Target: density of GaInTe2 (P2/m) equal to 6.006 g/cm³ (tolerance 0.020 g/cm³). Varied: share of Te replaced by Se. Method: SevenNet-l3i5, SevenNet 0.13.0. Runs exist for 0, 16.7, 50, 83.3 and 100 % only. Other settings are not covered.

Starting value: 5.902 g/cm³ at 83.3 %. The result is too low. A second point at 100 % is needed to establish the direction. It gives 5.811 g/cm³. A linear estimate based on the last two runs gives 64 %. The closest available setting is 50 %. It yields 6.001 g/cm³. This value meets the target within the tolerance, and the search is finished after three runs.